To find the biaxial strain in the (001) plane at which the minimum direct gap of CdF2 (fluorite) comes to 4.16 eV (within 0.01 eV), I ran r2SCAN calculations in GPAW 26.7.0. Runs were only possible at 0, +0.8, +1.6 and +2.4 %, so the answer is limited to those points.

I began at 0 % and got 4.24 eV. With the first run at the end of the range already too high, the search could only move one way. Running +1.6 % gave 4.16 eV. Close enough: the result is within tolerance, and two runs were needed in total.